## Locating the biaxial strain in the (0001) plane at which GaInN2 (P3m1) attains a given maximum zone-centre phonon frequency without LO shift

A series of PET-OMAD-S calculations in UPET was undertaken to establish the biaxial strain in the (0001) plane at which the maximum zone-centre phonon frequency without LO shift of GaInN2 (P3m1) lies within 2.0 cm⁻¹ of 626.0 cm⁻¹. The available settings are limited to -1.5, -0.75, 0, +0.75 and +1.5 %, and calculations at intermediate values are not possible.

The initial run was made at −1.5 % and produced 654.7 cm⁻¹.

The first run used the setting at one end of the range, and its value came out too high. That leaves only the settings on one side, so 0 % is tried next. It gives 639.6 cm⁻¹.

A linear estimate from the last two results places the target at about +1.35 %. The run was made at +1.5 %, the closest setting available, and yielded 623.3 cm⁻¹.

Since the target falls between the values obtained at 0 % and +1.5 %, an intermediate setting, +0.75 %, was chosen next. The result was 630.9 cm⁻¹.

No setting meets the tolerance. The neighbouring settings +0.75 % and +1.5 % give results on either side of the target of 626.0 cm⁻¹, but neither lies close enough to it. The closer of the two is +1.5 %, at 623.3 cm⁻¹. Linear interpolation between the two results places the target at approximately +1.23 %.

For reference, all runs reported so far are summarised in the table below, in order of execution.

```
strain (%)	max. phonon at Γ, no LO shift (cm⁻¹)
-1.5	654.7
0	639.6
1.5	623.3
0.75	630.9
```